## On the biaxial strain in the (11-20) plane required for a given volume per atom in SiGe6Sn5 (P3m1)

This page records a search for the biaxial strain in the (11-20) plane that brings the volume per atom of SiGe6Sn5 (P3m1) to 25.7 Å³ (tolerance 0.1 Å³), using LDA as implemented in CP2K. Only the following settings can be computed: -3, -2, -1 and 0 %.

The first run, at 0 %, gives 26.1 Å³.

The result up to this point is too high. Given that stretching a crystal usually gives it more volume, the setting -2 % is taken next, and it gives 25.3 Å³.

The last two runs, joined by a straight line, point to approximately -1.0 %. At -1 %, the closest available setting, the value is 25.7 Å³.

The tolerance is satisfied with this run, which concludes the search after three runs.